Search among 9 crystals that contain selenium for a bulk modulus of 54.1 GPa, within 0.9 GPa. Each bulk modulus is calculated separately, with AM05 in SIESTA. Below is the volume per atom for each candidate, taken from earlier calculations.

```
candidate	structure	volume per atom (Å³)
MgZnSe2	P6_3mc	25.193
Cd3SeS2	Imm2	25.790
Hg2TeSe	P-4m2	31.280
Zn6Se5S	P3m1	22.008
Mg3PbSe2S2	Cmmm	21.719
Sc2SeO2	I4/mmm	14.529
Rb2GaInSe4	I-42m	30.120
Pb3SeS2	P-3m1	27.334
Mg3ZnSe4	P-43m	25.742
```

For crystals that contain selenium, a larger volume per atom mostly goes with a lower bulk modulus. We use this to pick the next candidate.

The first candidate is Cd3SeS2. Its bulk modulus comes out at 61.5 GPa.

The last result is too high. So a crystal with a larger volume per atom is next: Pb3SeS2, with 27.334 Å³. It gives 54.4 GPa.

The tolerance is met, so this is the crystal we wanted.